Which of 9 crystals that contain oxygen has an effective electron mass of 0.8 mₑ, within 0.1 mₑ? Each candidate is calculated in turn. The calculations use LDA in ABINIT. The geometries were not relaxed in these runs. They had been relaxed with PBEsol before. For each candidate, the minimum direct gap is known from previous calculations. The table collects these values.

```
candidate	minimum direct gap (eV)
ZnPbO2 (P4/nmm)	1.1
WTeO6 (P4/mmm)	1.1
ScNbO4 (Cmmm)	2.2
TaSbO5 (Amm2)	1.8
ScAl3O6 (R3)	5.2
K2TaAsO6 (Fm-3m)	1.9
WSO6 (P4mm)	1.4
KBaNbPbO6 (F-43m)	1.4
Si2CO6 (C2)	6.3
```

Among crystals that contain oxygen, a larger minimum direct gap mostly goes with a larger effective electron mass. Earlier results show this. The choice of candidate follows from it. The first candidate is K2TaAsO6. Its effective electron mass comes out at 0.4 mₑ. Too low. The next pick is ScAl3O6, whose minimum direct gap is larger, at 5.2 eV. The result is 2.4 mₑ. A linear estimate from the last two results points to a minimum direct gap near 2.6 eV. The closest candidate left is ScNbO4, with 2.2 eV. Its result is 0.8 mₑ. This crystal is the one sought. The search ends.